For GdCo3B2 (P6/mmm), the strain along [0001] under uniaxial stress yielding a density of 8.959 g/cm³ to within 0.007 g/cm³ is sought. SevenNet-l3i5 calculations with SevenNet 0.13.0 are used for this purpose. Calculations were restricted to -3, -1.5, 0, +1.5 and +3 %.

The search is started at 0 %, where 8.921 g/cm³ is obtained.

Because stretching a crystal usually lowers its density and the current value was too low, -1.5 % was chosen for the next run, giving 8.955 g/cm³. The result falls within the tolerance, and the search was terminated at this point.